## Tuning the mean nearest-neighbour distance of BaSr2Ti3O9 (P-3m1) by biaxial strain in the (0001) plane

Task: find the biaxial strain in the (0001) plane at which the mean nearest-neighbour distance of BaSr2Ti3O9 (P-3m1) reaches 2.147 Å, within 0.001 Å. Calculations with rigid-ion Morse in LAMMPS answer this. Calculations can be set up at 0, +0.8, +1.6 and +2.4 % and at no other settings.

Starting at +0.8 % gives 2.141 Å. The current value is too low, and stretching a crystal usually moves its atoms apart. The search therefore moves to +1.6 %. The result there is 2.147 Å. The target is met within the tolerance, which ends the search.